Suppose we need an effective hole mass of 0.574 mₑ, within 0.020 mₑ, and have 8 crystals of space group Cm to choose from. Using vdW-DF-cx in SIESTA 5.4.2, we calculate the effective hole mass of one candidate after another. Before these calculations, the structures had been relaxed with a different method, PBE+D3(BJ). Each candidate's band gap is known from earlier calculations and is shown below.

| candidate | band gap (eV) |
|---|---|
| Sn5Se3S7 | 0.697 |
| Hf2Sn2Se7S | 0.539 |
| In2SeS | 0.513 |
| WMoSeS3 | 0.788 |
| Hf3Se2S4 | 0.622 |
| HfSnSe2S2 | 0.632 |
| AlInS3 | 0.993 |
| W2MoSe3S3 | 0.858 |

Among crystals of space group Cm, a larger band gap mostly goes with a larger effective hole mass, according to earlier results. This helps us choose. Candidate one is WMoSeS3, and its effective hole mass is 0.722 mₑ. This lies above the target. A crystal with a smaller band gap comes next, namely HfSnSe2S2 (0.632 eV), and the result is 0.307 mₑ. Fitting a straight line to the last two points suggests a band gap of about 0.732 eV. The candidate closest to that is Sn5Se3S7 (0.697 eV): 0.543 mₑ. The search ends here without a match. From the results so far and the search rule, the crystal we want should have a band gap between 0.697 eV and 0.788 eV, but none of the untried candidates falls in that range. The closest result was that of Sn5Se3S7, at 0.543 mₑ.